## Pressure required for a target mean nearest-neighbour distance in TaNbC2 (P-6m2)

The question was at which pressure the mean nearest-neighbour distance of TaNbC2 (P-6m2) reached 2.1110 Å, within 0.0030 Å. It was answered with PBE calculations in VASP 6.6.1. Runs were available for 0, 5, 10 and 20 GPa, and only for these.

The run at 0 GPa came first and yielded 2.1415 Å. It is known that pressure usually brings the atoms closer together. With the value too high, 5 GPa was chosen next and gave 2.1261 Å. A linear estimate from the last two runs put the target at about 9.9 GPa. The run was made at 10 GPa, the closest setting available, and gave 2.1120 Å. Since this met the target within the tolerance, the search was complete after three runs.